Finding the biaxial strain in the (100) plane at which ZrPtS4 (P2/m) reaches a target in-plane stress

At which biaxial strain in the (100) plane does the in-plane stress of ZrPtS4 (P2/m) reach −1.316 GPa, within 0.200 GPa? I answer this with r2SCAN+D3(BJ)-ATM calculations in the unnamed code. I can run calculations only at the following settings: -1.6, -0.8, +0.8 and +1.6 %.

I start at −1.6 % and obtain −2.485 GPa. So far the result is too low. Because more stretching needs more tensile stress, the next run used +0.8 %. It gives 1.157 GPa.

Drawing a straight line through the last two results puts the target near −0.83 %. At −0.8 %, the nearest setting, I obtain −1.213 GPa. That is within the tolerance, so the search ends here.